The aim of this part was to find the strain along [010] under uniaxial stress at which the density of states near the Fermi level of LaTiFe4Si4 (C2/m) reached 0.968 states/eV per atom, within 0.005 states/eV per atom. To answer this, calculations were run with PBE in Quantum ESPRESSO 7.5. We were able to run the calculations at -1.5, 0, +1.5 and +3 % and at no other settings.

A first run was made at +3 %. It gave 0.866 states/eV per atom.

Since the first run had been at the end of the available settings and its value was too low, the remaining candidates all lay on one side. Running 0 % next gave 0.932 states/eV per atom.

The last two runs, joined by a straight line, pointed to about -1.6 %. Since the nearest available setting was -1.5 %, the run was made there. It gave 0.970 states/eV per atom.

This met the target of 0.968 states/eV per atom within the tolerance, so the search was complete.